**AlN (wurtzite): finding the biaxial strain in the (0001) plane that gives the wanted strain normal to the plane**

For AlN (wurtzite), which biaxial strain in the (0001) plane gives a strain normal to the plane of -0.55 %? A result within 0.10 % counts. We find out with PBEsol in VASP. Keep the available settings in mind. They are -2, -1, +1 and +2 %, and nothing in between.

The first run, at -1 %, gives 0.59 %. With the value too high, we look to what we know: a crystal that is stretched in a plane usually gets thinner across it. This points to +2 %, which gives -1.29 %.

Using a straight line through the last two runs, we expect the target near +0.8 %. The closest setting is +1 %, and it gives -0.62 %. That is within the tolerance, so the search stops here.